Runs with rev-vdW-DF2 in VASP 6.6.1 determine at which biaxial strain in the (0001) plane the density of Ge2Sn3C (P3m1) comes to 6.07 g/cm³, within 0.02 g/cm³. Calculations are available only at -3.6, -2.4, -1.2 and 0 %.

At −3.6 %, the first run yields 6.44 g/cm³.
Because stretching a crystal usually lowers its density, a value that is too high points to the next setting, −1.2 %. It gives 6.19 g/cm³.
The last two runs, joined by a straight line, point to about 0.0 %. The nearest setting, 0 %, gives 6.06 g/cm³.
With 6.06 g/cm³ at 0 %, the search ends after three runs.